This part of the data set records a search for the pressure that brings the lattice parameter a of Al2CuIr (P4/mmm) to 2.9485 Å, to within 0.0020 Å, using calculations with PBEsol in GPAW 26.7.0. The settings available for runs are 0, 2, 4 and 8 GPa, and each run uses exactly one of them.

The first run, at 0 GPa, gives 2.9668 Å. The value so far was too high, and since pressure usually shortens the lattice parameters, the search moved to 2 GPa, which gave 2.9575 Å.

A linear estimate from the last two runs places the target near 3.9 GPa, so the next run is made at the nearest available setting, 4 GPa. It yields 2.9486 Å. This is within the tolerance of the target, so the search ended here after three runs.